This section asks one question. What thickness of a film with (010) faces gives GaAlAs2 (Cm) an ionisation energy of 5.57 eV, within 0.02 eV? Runs with r2SCAN in GPAW 26.7.0 settle it. We can compute results at 4, 6, 8 and 10 Å, and at no other setting.

We start at 8 Å. The result is 5.65 eV.

The value is too high. A single run gives no direction, so we try 10 Å. The result is 5.56 eV. This matches the target within the tolerance, so the search ends after two runs.